Which of 11 crystals that contain oxygen has a band gap of 11.6 eV, to within 0.2 eV? To answer this, the band gap is calculated for individual candidates in turn, using GLLB-SC in GPAW. Prior to these calculations, all structures were relaxed with PBE.

Each candidate is listed below together with its known mean atomic mass.

| candidate | structure | mean atomic mass (u) |
|---|---|---|
| Zr3TiO8 | P-43m | 37 |
| SrZrO3 | I4/mcm | 45 |
| ZrSiO4 | R-3m | 31 |
| HfO2 | P2_1/c | 70 |
| TaNO | P2_1/c | 70 |
| BPO4 | I-4 | 18 |
| ZrHfO4 | I-4m2 | 56 |
| TaSbO5 | I4mm | 55 |
| Sr2MgB2O6 | C2/m | 29 |
| CaBi2O4 | Imma | 75 |
| KCaCO3F | P-6m2 | 23 |

The selection relies on a trend seen in earlier results for crystals that contain oxygen: those with a higher mean atomic mass mostly have a smaller band gap. The initial candidate is HfO2, which gives 6.9 eV. The result lies below the target, so ZrSiO4 is taken next because of its lower mean atomic mass of 31 u. It gives 7.7 eV. Since the result falls short of the target, the next candidate should have a lower mean atomic mass. This is BPO4 (18 u), which gives 11.6 eV. This is the crystal in question, and no further candidates are examined.